Which of 9 crystals that contain scandium has a band gap of 2.31 eV, within 0.09 eV? The band gap is calculated with PBE in VASP, one candidate at a time. Earlier calculations provide the formation energy for all candidates, as shown here.

```
candidate     structure  formation energy (eV/atom)
ScInN2            I-42d                       -0.75
ScGa2InSe6        P-3m1                       -0.72
LaSc3Co4Te4       P-43m                       -0.72
Sc2CdO4             I-4                       -2.61
NaSc3HgSbAs3        R3m                       -0.47
CuScO2             R-3m                       -2.38
NaScBi2As2         Pmm2                       -0.39
NaScTi2O6         I-42m                       -2.91
Sc3BePS4          P-43m                       -1.39
```

The candidates are crystals that contain scandium. Earlier results for crystals that contain scandium indicate that a higher formation energy mostly comes with a smaller band gap, and this guides which candidate is tried. The first candidate is Sc3BePS4, with a band gap of 1.31 eV. Below target, so a lower formation energy is needed. CuScO2, at -2.38 eV/atom, gives 2.27 eV. The value lies within the tolerance, so this crystal is the answer to the search.